# The strain along [1-100] under uniaxial stress at which GaFeO3 (R-3) reaches a chosen density

Using PBEsol in VASP, we calculate the density of GaFeO3 (R-3) at several values of the strain along [1-100] under uniaxial stress until it reaches 5.91 g/cm³, within 0.01 g/cm³. Here the available settings are -4.5, -3, -1.5 and 0 %, and results exist for no others.

The search opens with a run at 0 %, which gives 5.83 g/cm³.
As the value we have is too low, we use the fact that stretching a crystal usually lowers its density to decide where to go next. This points to −3 %, for which the calculation gives 5.88 g/cm³.
Drawing a straight line through the last two results, we expect the target near −4.8 %. We therefore run at −4.5 %, the closest available setting, and obtain 5.91 g/cm³.
The search is finished after three runs, since 5.91 g/cm³ at −4.5 % meets the target of 5.91 g/cm³.